At which biaxial strain in the (0001) plane does the volume per atom of Al2Ga3InSb6 (P31m) equal 29.2 Å³, within 0.1 Å³? Calculations with PBEsol in VASP settle it. Only -2.4, -1.2, 0, +1.2 and +2.4 % can be used. Other settings are not available for runs.

At +2.4 %, the first calculation gives 30.9 Å³.

The value so far is too high. It is known that stretching a crystal usually gives it more volume. The next setting is therefore +1.2 %. It gives 30.3 Å³.

A straight line through the last two runs reaches the target at about -1.0 %. The nearest available setting is -1.2 %. It gives 29.2 Å³.

The result meets the target of 29.2 Å³ within the tolerance. The search stops after three runs.

This table repeats each run described above. The rows keep the original order.

| strain (%) | volume per atom (Å³) |
|---|---|
| 2.4 | 30.9 |
| 1.2 | 30.3 |
| -1.2 | 29.2 |